**Screening crystals that contain iridium for a given volume per atom**

Among 10 crystals that contain iridium, one is sought whose volume per atom equals 10.30 Å³ to within 0.40 Å³. Calculations with LDA in VASP are made for a single candidate at a time. The mean atomic mass is already known for every candidate and is listed below.

```
candidate   structure  mean atomic mass (u)
CoCuRhIr         P3m1                 104.4
NiPt2IrSi4         Pm                  94.2
NiAgIr2        P4/mmm                 137.8
NiIrRu2          P3m1                 113.3
Zr2Ir          I4/mcm                 124.9
SrIrGe3          I4mm                  99.5
Mn3Ir        P6_3/mmc                  89.3
IrO2           rutile                  74.7
ZrAlIr4         F-43m                 147.8
IrO2             Pa-3                  74.7
```

The choice is guided by earlier results for crystals that contain iridium, in which a higher mean atomic mass usually accompanies a larger volume per atom.

A first calculation, for Mn3Ir, returns 11.07 Å³.

With the value above the target, a candidate with a lower mean atomic mass is needed, and IrO2 (rutile) (74.7 u) gives 10.42 Å³.

At 10.42 Å³, IrO2 (rutile) satisfies the target of 10.30 Å³, so the search is complete after two runs.